**Band gap of KZnF3 (cubic perovskite) as a function of pressure**

Calculations with PBEsol in the unnamed code are used to locate the pressure at which the band gap of KZnF3 (cubic perovskite) equals 3.84 eV to within 0.02 eV. Runs are available only at -2, -1, 0, 0.3, 0.7, 1.5, 3, 5, 7.5 and 10 GPa.

At 0 GPa, the starting point, the result is 3.71 eV. Below target. A second point at 5 GPa is needed to see the direction and gives 3.85 eV. The result matches the target of 3.84 eV within the tolerance, so the search stops after two runs.